Among 9 crystals of three elements, the crystal with a longitudinal speed of sound of 7.131 km/s, within 0.100 km/s, was searched for by calculating candidates individually with PBEsol in the unnamed plane-wave code. The following table gives the known mean atomic mass of each candidate.

| candidate | structure | mean atomic mass (u) |
|---|---|---|
| Ti3NbN4 | P4/mmm | 36.57 |
| ScTlS2 | P6_3/mmc | 78.36 |
| Ge5SnN8 | Pm | 42.42 |
| ScVMo2 | P2/m | 71.95 |
| Hf2Nb4C3 | C2/m | 84.96 |
| GeSn2C | P6_3mc | 80.52 |
| Y3GaO | Pm-3m | 70.49 |
| W3SnO8 | Immm | 66.52 |
| YHfC2 | R-3m | 72.85 |

Among crystals of three elements, earlier results show that a higher mean atomic mass generally goes with a lower longitudinal speed of sound. This trend guided the choice of candidates. The first candidate, GeSn2C, gave a longitudinal speed of sound of 4.316 km/s. Since the value was too low, Ge5SnN8 was calculated next, its mean atomic mass of 42.42 u being lower. The result was 6.527 km/s. The result lies below the target. The next candidate, Ti3NbN4, has a lower mean atomic mass (36.57 u) and gave 9.392 km/s. On the basis of the results obtained so far and the rule that guided the search, the sought crystal should have a mean atomic mass between 36.57 u and 42.42 u. None of the untried candidates falls within this range. The closest value found was that of Ge5SnN8, at 6.527 km/s.